**Which biaxial strain in its plane gives GaIn5Se6 (single layer) the right band gap**

So, for GaIn5Se6 (single layer): which biaxial strain in its plane brings its band gap to 1.604 eV, to within 0.030 eV? We'll work it out with r2SCAN, using VASP. The runs are limited to -1.5, -0.75, 0, +0.75 and +1.5 %, with nothing in between.

Starting at 0 %, we get 1.886 eV.

The value is above the target, but one run doesn't tell us which way to move. At +1.5 % we get 1.623 eV.

This is close enough to 1.604 eV, within the tolerance, so the search is done after two runs.